# Search over the biaxial strain in the (100) plane for a desired in-plane stress of Si2SnO6 (C2)

The target is an in-plane stress of 0.75 GPa for Si2SnO6 (C2), to within 0.10 GPa. Runs with SevenNet-l3i5 in SevenNet 0.13.0 at different values of the biaxial strain in the (100) plane are used to locate it. The available settings for this search are -2.4, -1.2, +1.2 and +2.4 %, so the answer has to be taken from these alone.

We begin at -1.2 %, which yields -0.71 GPa. Because more stretching needs more tensile stress, a result that is too low tells us which side of the range to try next. We therefore choose +2.4 % and obtain 1.39 GPa. From a straight line through the latest two values, the target falls at roughly +1.3 %. Running the nearest setting, +1.2 %, gives 0.70 GPa. This is within the tolerance, and the search ends with three runs in total.